We seek the pressure at which SiO2 (P3_121) attains a band gap of 6.74 eV to within 0.04 eV, determining it through LAK calculations in VASP 6.6.1. It should be kept in mind that the available settings are limited to 0, 2, 4 and 8 GPa.

The opening run is made at 8 GPa and returns 7.26 eV.

A value that is too high at the very end of the range leaves only the settings on one side to be tried, and the search accordingly moved to 2 GPa, where the result was 6.76 eV. This value is within the tolerance of the target, so no further runs were needed, and the search was complete after two runs.